We search 14 crystals of space group Cm for a crystal whose Debye temperature is 370.91 K to within 10.00 K. Each candidate is calculated separately with MACE-MPA-0, using MACE 0.3.16. The volume per atom of each candidate is known from earlier calculations and is listed in the table below.

```
candidate,volume per atom (Å³)
GdGa2InO6,13.00
Al2GaIn3N6,13.32
Ta4Nb2O15,13.37
Al4CoPd4,14.27
Ta3W3C5,11.62
CaMgMn3O8,11.37
SiGePb,27.64
YAlGaN3,13.03
In12BiSb4AsP6,30.87
AlGaInSb3,31.76
MgCdSn2O6,13.51
CdCoSe2,24.37
Cd2Bi2S4IBr,27.54
Zn3CdHg2S6,23.37
```

We can use a trend from earlier results for crystals of space group Cm: those with a larger volume per atom mostly show a lower Debye temperature. We start with CaMgMn3O8, which gives 525.23 K. The result lies above the target, so we pick Zn3CdHg2S6, whose volume per atom of 23.37 Å³ is larger. Its result is 234.94 K. The result is too low. Going to a smaller volume per atom leads us to Al4CoPd4 (volume per atom 14.27 Å³), with a result of 349.77 K. We next take GdGa2InO6, whose volume per atom of 13.00 Å³ is closest to the linear estimate of 12.59 Å³ from the last two results. It gives 376.19 K. With this result inside the tolerance, the search stops here, after four runs.